Calculations with PBE, carried out in VASP 6.6.1, are used to find the biaxial strain in the (010) plane at which ZnCu6Bi (Pmm2) has a mean nearest-neighbour distance of 2.5756 Å, to within 0.0006 Å. At settings other than -2, -1, 0, +1 and +2 %, no runs could be done.

The first run, at 0 %, gives 2.5774 Å.

The result exceeds the target, and one run alone does not show which way the setting should change. A second run at −1 % gives 2.5826 Å.

The result moved away from the target. A run on the other side, at +1 %, yields 2.5759 Å.

This result is close enough to the target of 2.5756 Å, so the search stops here, after three runs in total.